We want the volume per atom of C (diamond) to come to 5.771 Å³, within 0.020 Å³, and ask which biaxial strain in the (001) plane achieves this. The answer comes from r2SCAN calculations in VASP. The choice is restricted to -1.6, -0.8, 0, +0.8 and +1.6 %, since these are the only settings at which a run can be made.

The first run, at −0.8 %, gives 5.565 Å³. So far the value is too low. Physics gives a clear hint here: stretching a crystal usually gives it more volume. Following that hint, we move to 0 % and obtain 5.645 Å³.

By a straight-line estimate from the two latest runs, we need about +1.26 %. The closest setting is +1.6 %, which gives 5.808 Å³. Since 0 % and +1.6 % bracket the target, the next run is at +0.8 %, between the two. The result is 5.726 Å³. The search ends without a match. Of the two neighbouring settings +0.8 % and +1.6 %, whose results enclose 5.771 Å³, +1.6 % comes closest with 5.808 Å³, though still outside the tolerance. If we draw a straight line between the two results, it meets the target at about +1.24 %.